**Finding the biaxial strain in the (001) plane that gives GaAlP2 (P-4m2) a chosen elastic constant C11**

This section describes a search for the biaxial strain in the (001) plane that brings the elastic constant C11 of GaAlP2 (P-4m2) to 158.79 GPa, within a tolerance of 1.00 GPa. All runs used PBEsol in Quantum ESPRESSO 7.5. Runs could be performed only at -2, -1, 0, +1 and +2 %.

We started at −1 %, which gives 167.47 GPa. This lies above the target. To learn in which direction the value changes, a second run was made at −2 %, giving 173.63 GPa. Fitting a straight line to the last two points gives an estimate of about +0.4 %. The next run is at the nearest available setting, 0 %, and gives 161.51 GPa. The last step helped but was not large enough. A run further on, at +1 %, gives 155.86 GPa. None of the settings reaches the target of 158.79 GPa within the tolerance. It lies between the results for the neighbours 0 % and +1 %. Of these, 0 % is closer, giving 161.51 GPa, and a straight line between the two results reaches the target at about +0.5 %.